The question here is at which pressure the density of ScBO3 (R-3c) reaches 3.382 g/cm³, within 0.006 g/cm³. I answered it with PBE calculations in VASP. I should say that runs are possible at 0, 1.5, 3 and 6 GPa and at nothing in between.

At 0 GPa, the first calculation gave 3.347 g/cm³. The value so far is too low. Since pressure raises the density, the next setting belongs on the side that corrects this, so I tried 3 GPa, which gives 3.410 g/cm³.

A straight line through the last two runs reaches the target at about 1.7 GPa. The nearest setting available is 1.5 GPa, which gave 3.379 g/cm³. This result is close enough to 3.382 g/cm³, so no further runs are needed. The search took three runs in total.

I have collected all of these runs in the table below, kept in the order in which they were made.

```json
[
  {"pressure (GPa)": 0, "density (g/cm³)": 3.347},
  {"pressure (GPa)": 3, "density (g/cm³)": 3.410},
  {"pressure (GPa)": 1.5, "density (g/cm³)": 3.379}
]
```